ZnCuSn2O6 (R3): the pressure required for a prescribed volume per atom

We sought the pressure at which the volume per atom of ZnCuSn2O6 (R3) reaches 10.78 Å³, within 0.05 Å³, using PBE calculations in the unnamed code. Runs can be carried out only at 0, 4, 8 and 16 GPa, with no intermediate settings.

The first run, at 0 GPa, gives 11.82 Å³. It is known that pressure lowers the volume per atom. As the value reached so far is too high, the search moves to the side this points to, where 8 GPa gives 11.24 Å³.

A straight line through the last two runs reaches the target at about 14.3 GPa. The nearest available setting is 16 GPa, which gives 10.79 Å³. This agrees with the target of 10.78 Å³ within the tolerance, and the search therefore ends here.